This part of the report searches for the strain along [0001] under uniaxial stress that gives CaCN2 (R-3m) a mean nearest-neighbour distance of 1.5555 Å, within 0.0005 Å, based on calculations with PBEsol in SIESTA. Only the settings 0, +1.5, +3 and +4.5 % were available for the runs.

A first run was made at 0 % and gave 1.5527 Å. It is known that stretching a crystal usually moves its atoms apart. As the current value was too low, this pointed towards +3 %, and that run returned 1.5586 Å. The last two runs give a straight line that meets the target at roughly +1.4 %, and the run at the closest available setting, +1.5 %, gives 1.5554 Å. As this falls within the allowed deviation from 1.5555 Å, the search stopped here, having taken three runs in total.

The following table brings together each of these runs, listed in the order they were done.

| strain (%) | mean nearest-neighbour distance (Å) |
|---|---|
| 0 | 1.5527 |
| 3 | 1.5586 |
| 1.5 | 1.5554 |